### A wanted volume per atom sought among crystals that contain silver

Calculations with rev-vdW-DF2 in VASP 6.6.1 are made for one candidate at a time, to find which of 10 crystals that contain silver has a volume per atom of 13.7 Å³ within 0.6 Å³.

Values of the mean atomic mass are known for all candidates and are summarised below.

| candidate | structure | mean atomic mass (u) |
|---|---|---|
| Li7AgO4 | Cm | 18 |
| InAgSe2 | I-42d | 95 |
| AgSn2SbBr8 | P4mm | 92 |
| TlAgTeO3 | Iba2 | 81 |
| AgBiTeCl2 | Cmcm | 103 |
| AgBiP2Se6 | R-3 | 85 |
| AgAuS2 | C2/m | 92 |
| AgBiHN | R3m | 83 |
| Ga2Ag2TeSe3 | P3m1 | 90 |
| GaAgO2 | R3m | 52 |

Among crystals that contain silver, a larger volume per atom is mostly seen where the mean atomic mass is higher, according to earlier results. This guides the selection.

1. The search starts with Li7AgO4, giving 9.4 Å³.
2. This is too low, so a crystal with a higher mean atomic mass is taken next: GaAgO2, with 52 u. It gives 13.6 Å³.

This crystal is therefore the one sought, and the search is ended.